The aim is to find the share of Cs replaced by K at which the band gap of Cs2PbO3 (Cmcm) reaches 1.315 eV, within 0.010 eV. Calculations with LDA in VASP are used to answer this. The atomic positions and cell shapes were optimized in advance with another method, PBEsol. Calculations are available only at the settings 0, 25, 50, 75 and 100 %.

At 75 %, the first calculation yields 1.278 eV. The first result falls short of the target. To learn which way the value changes, a second run is made at 25 %, and it yields 1.438 eV. The target is bracketed by the runs at 25 % and 75 %. A calculation at 50 %, in between, gives 1.310 eV. The result falls within the tolerance, which ends the search after three runs.

The table below lists all runs described above, in the order in which they were carried out.

```
share replaced (%)  band gap (eV)
75                          1.278
25                          1.438
50                          1.310
```